Finding the pressure that gives Se2C (rutile) a target minimum direct gap

Goal: a minimum direct gap of 1.982 eV for Se2C (rutile), within 0.040 eV, by varying the pressure. All runs use r2SCAN+rVV10 in VASP 6.6.1. The available settings are 0, 1.5, 3, 4.5 and 6 GPa. Runs at other settings are not possible.

Starting at 6 GPa, the result is 1.521 eV. The first run was made at an end of the range, and its value falls short of the target. This leaves settings on one side only, and 4.5 GPa, run next, gives 1.658 eV.

From a straight line through the last two results, the target lies near 1.0 GPa. At 1.5 GPa, the closest available setting, the result is 1.996 eV. With this result inside the tolerance, the search for 1.982 eV is complete.

All runs from the steps above are collected here in the order of execution.

| pressure (GPa) | minimum direct gap (eV) |
|---|---|
| 6 | 1.521 |
| 4.5 | 1.658 |
| 1.5 | 1.996 |